### Matching a prescribed change in volume per atom within a set of point defects in crystals that contain molybdenum

The question is which of 13 point defects in crystals that contain molybdenum has a change in volume per atom of −1.048 %, within 0.200 %. I calculate the change in volume per atom for one candidate at a time with rev-vdW-DF2 in VASP 6.6.1. Before starting, I collect the known distance to the site's neighbours of each candidate from earlier calculations in a table.

```
candidate  crystal structure                      defect  mean distance to neighbours (Å)
WMoTe3S                 P3m1                     8.33% I                            2.756
Mo4Se7S                  R3m   N-doped, cell of 24 atoms                            1.997
WMoTe2SeS               P3m1  Cl-doped, cell of 24 atoms                            2.508
CrMoSe2S2               P3m1                     12.5% P                            2.413
TaMoSe3S                P3m1   N-doped, cell of 24 atoms                            2.016
WMoS4                  P-6m2  In-doped, cell of 24 atoms                            2.552
NbMoSe4                P-6m2                    6.25% Sb                            2.745
WMoTe2Se2               P3m1   I-doped, cell of 36 atoms                            2.768
WMoSe2S2                P3m1  Sc-doped, cell of 24 atoms                            2.553
TiMoTe2S2               P3m1  In-doped, cell of 24 atoms                            2.531
W3MoSe6S2               P3m1                      25% Br                            2.703
TiMoS4                 P-6m2  Re-doped, cell of 24 atoms                            2.408
WMoSeS3                 P3m1  Ta-doped, cell of 24 atoms                            2.451
```

For point defects in crystals that contain molybdenum, earlier results show the distance to the site's neighbours and the change in volume per atom mostly rising together: a larger distance to the site's neighbours, a larger change in volume per atom. I choose the candidates with this in mind.

1. I begin with N-doped Mo4Se7S and obtain a change in volume per atom of −2.063 %.
2. Since the result falls short of the target, I choose N-doped TaMoSe3S, with a larger distance to the site's neighbours of 2.016 Å. It yields −0.930 %.

That matches the target of −1.048 % within the tolerance, and I stop after two runs.